The aim of this part was to find the strain along [111] under uniaxial stress at which the maximum zone-centre phonon frequency without LO shift of Si3As4 (P-43m) reached 442 cm⁻¹, within 1 cm⁻¹. To answer this, calculations were run with PET-MAD-S 1.6 in UPET. Because runs were possible at -4.5, -3, -1.5 and 0 % only, the search was restricted to this set of settings.

At -4.5 %, the first calculation gave 446 cm⁻¹. The value from the first run was too high, and that run had been made at one end of the range of settings. This left only settings on one side, and of these -3 % was run next, giving 443 cm⁻¹. This met the target of 442 cm⁻¹ within the tolerance, so the search was complete.